The aim is to find, among 11 crystals of space group I-4m2, one with a maximum zone-centre phonon frequency without LO shift of 238.0 cm⁻¹, within 20.0 cm⁻¹. Candidates are calculated one by one with PBE in the unnamed plane-wave code.

Each candidate's mean atomic mass is known in advance and listed below.

| candidate | mean atomic mass (u) |
|---|---|
| NaGaF4 | 28.1 |
| RbHg2AsSe | 128.1 |
| KAlF4 | 23.7 |
| In5BiSb4 | 127.0 |
| Y2ScInN4 | 49.2 |
| YAgSO | 61.2 |
| Cd2HgSe2S | 102.6 |
| GeBiSbTe4 | 130.5 |
| PbBi2Te4 | 162.2 |
| RbCa2AsSe | 63.9 |
| HfCoNiSi2 | 70.5 |

In earlier results for crystals of space group I-4m2, those with a higher mean atomic mass mostly have a lower maximum zone-centre phonon frequency without LO shift. The choice of candidate follows this trend.

First calculated is KAlF4: 759.3 cm⁻¹.

Since the result lies above the target, GeBiSbTe4 comes next, with a higher mean atomic mass of 130.5 u. Its value is 100.4 cm⁻¹.

Linear estimate: a mean atomic mass of about 108.2 u. Nearest remaining candidate: Cd2HgSe2S, at 102.6 u, giving 236.6 cm⁻¹.

The target is met by Cd2HgSe2S, at 236.6 cm⁻¹, after three runs.